**A target Debye temperature sought across crystals that contain germanium**

Calculations with MACE-MPA-0 in MACE are used to find, among 11 crystals that contain germanium, one whose Debye temperature equals 409 K within 10 K. One candidate is calculated at a time. The mean atomic mass of each candidate is already known and is listed below.

\begin{tabular}{lr}
\hline
candidate & mean atomic mass (u) \\
\hline
Ca2GeO4 (P2\_1/c) & 31.0 \\
NiPdGe2 (P4mm) & 77.6 \\
Co4PtRu2Si2Ge2 (P3m1) & 75.9 \\
Zn2GeO3 (C2) & 41.9 \\
ZrTi2MoGe4 (C2/m) & 71.7 \\
Mn3Fe3GeSn (P-6m2) & 65.5 \\
Ga2GeS (I-42d) & 61.0 \\
TaW3Si4Ge4 (Cm) & 94.6 \\
Si2GeSnO8 (Cmm2) & 31.3 \\
SiGe (P-3m1) & 50.4 \\
Ge2Sn2Te3Se (Cm) & 105.6 \\
\hline
\end{tabular}

The search draws on a tendency seen in earlier results for crystals that contain germanium, where those with a higher mean atomic mass mostly have a lower Debye temperature.

Mn3Fe3GeSn is taken first. Its Debye temperature comes out as 341 K.

This result is too low. A crystal with a lower mean atomic mass is therefore next. This is SiGe, with a mean atomic mass of 50.4 u. It gives 405 K.

The search therefore ends with this crystal, having required two runs in total.